Which pressure gives SiH9C3Cl (P2_1/m) the lattice parameter c we want?

At which pressure does the lattice parameter c of SiH9C3Cl (P2_1/m) reach 6.195 Å, within 0.030 Å? I answer this with rVV10 calculations in the unnamed plane-wave code. Keep in mind that the calculations cover just 0, 2, 4 and 8 GPa. Values in between were not computed.

Starting at 0 GPa, I obtain 6.488 Å. The value so far is too high. Since pressure usually shortens the lattice parameters, I know which side to search on, and I try 4 GPa next. It gives 6.072 Å.

Drawing a straight line through the last two results, I expect the target near 2.8 GPa. I run the closest available setting, 2 GPa, and get 6.211 Å. This is within the tolerance of the target, so I stop here after three runs.